Which of the films that contain germanium has the wanted ionisation energy

We look for a crystal among 11 films that contain germanium with an ionisation energy of 8.065 eV. A result within 0.200 eV counts. Each candidate is calculated on its own with HSE06@PBE in GPAW 26.7.0. The crystal structures were relaxed with PBE before these calculations. For each candidate, the band gap is already known from earlier calculations. The table shows these values.

| candidate | crystal structure | film | band gap (eV) |
|---|---|---|---|
| SiGeN2O(010) | Cc | 5.7 Å | 3.3 |
| MgGeN2(11-20) | P3m1 | 4.9 Å | 1.9 |
| SrCdGeTe4(100) | – | 13 Å, Te at the surface | 1.1 |
| Sr3Cd3Ge3Te8Se4(100) | – | 13 Å, Se at the surface | 1.3 |
| SiGe4(100) | C2/m | 11.6 Å, H-capped | 1.5 |
| ZrGeO4(100) | Cmmm | 6.6 Å | 3.2 |
| BaGeF6(11-20) | R-3m | 3.7 Å | 8.2 |
| GeSe2(110) | I-42d | 6.4 Å | 2.1 |
| Si4GeSn(100) | Imm2 | 4.0 Å, H-capped | 2.3 |
| GeSnO4(100) | Pmn2_1 | 4.6 Å | 1.5 |
| Al4GeO8(001) | C2/m | 7.6 Å | 3.4 |

The choice was guided by earlier results for films that contain germanium. In that group, those with a larger band gap mostly have a higher ionisation energy. First we calculate SiGeN2O(010). It gives 7.248 eV. The result is below the target. The next candidate should have a larger band gap. We choose Al4GeO8(001), at 3.4 eV. It gives 7.929 eV. That matches the target of 8.065 eV within the tolerance. The search ends with this crystal.